For 16 crystals of space group R3c, the elastic constant C11 is not yet known. The crystal that reaches 273.27 GPa, within 10.00 GPa, is located by calculating the candidates successively with MACE-MPA-0 in MACE. Listed below is the formation energy of each candidate, as found in earlier calculations.

```
candidate	formation energy (eV/atom)
RuBiO3	-1.1020
LuYO3	-3.7501
VAgS3	-0.3728
AlInC3N6	-0.2838
NaTaO3	-2.8124
AlInSe3	-0.5865
CdSnO3	-1.5574
AlInS3	-0.7358
InBiC3N6	0.0317
TiIrO3	-1.8677
MgSiO3	-2.7319
LiNbO3	-2.6408
YInO3	-2.6812
LiTaO3	-2.8780
Ag3AsO3	-0.6341
AlInO3	-2.3911
```

The selection is guided by a trend found earlier for crystals of space group R3c: those with a higher formation energy tend to have a lower elastic constant C11.

AlInO3 is calculated first and gives 344.34 GPa. Being too high, this result points to a crystal with a higher formation energy. The choice falls on CdSnO3 (-1.5574 eV/atom), which yields 273.72 GPa. This crystal is the one sought, and the search concludes after two runs.